# Finding the pressure that sets the minimum direct gap of GeO2 (rutile)

Question: at which pressure does the minimum direct gap of GeO2 (rutile) reach 1.618 eV, within 0.020 eV? We answer this with PBE calculations in FLEUR MaX-R8.1. Before these calculations, all structures had been relaxed with PBEsol. The list of possible settings is fixed: 0, 1.5, 3 and 6 GPa. Runs at other settings are not possible.

Starting point: 6 GPa. This gives 1.915 eV. Run one sat at the edge of the available settings. The value it gave was too high. So the search can only move one way from here. Next up is 3 GPa, which gives 1.766 eV.

Drawing a straight line through the last two results gives about 0.0 GPa. The next run is at 0 GPa, the nearest option. The result is 1.615 eV. The result falls within the tolerance. The search is done, with three runs in total.